Using GPAW and HSE06@PBE, the minimum direct gap of 11 crystals with the zinc-blende structure is calculated one candidate at a time until a value of 1.1 eV within 0.2 eV is found. Structural relaxation had been carried out separately, with r2SCAN, prior to these calculations. Values of mean atomic mass, already known, are tabulated for the candidates below.

```
candidate  mean atomic mass (u)
GaN                          42
SiC                          20
GaP                          50
HfC                          95
CdS                          72
AlSb                         74
CdTe                        120
GeC                          42
GaAs                         72
AlN                          20
HfGe                        126
```

For crystals with the zinc-blende structure, earlier results indicate that the minimum direct gap is mostly smaller where the mean atomic mass is higher. Candidates are chosen accordingly. A value of 2.0 eV is calculated for the first candidate, CdS. With the result too high, HfC is calculated next, as its mean atomic mass of 95 u is higher. The value obtained is 1.1 eV. This crystal is therefore the one sought, and the search ends after two runs.